Step by step: choosing the pressure for a wanted minimum direct gap in LiO (P6_3/mmc)

The task was to find the pressure that brought the minimum direct gap of LiO (P6_3/mmc) to 2.17 eV, within 0.01 eV. Each run was a PBEsol calculation done in VASP 6.6.1. We restricted ourselves to 0, 1.5, 3, 4.5 and 6 GPa, because no calculations could be carried out at any other setting.

The first run, at 0 GPa, gave 2.12 eV.

We had started at one end of the range, and the result there was already too low. Because no setting lay further out on that side, the search could only continue in the other direction. The next run used 1.5 GPa and returned 2.15 eV.

A linear estimate from the last two runs put the target near 2.5 GPa. We used 3 GPa, the closest setting we could take, and obtained 2.17 eV.

This was close enough. The setting 3 GPa gave 2.17 eV, and the search was finished after three runs.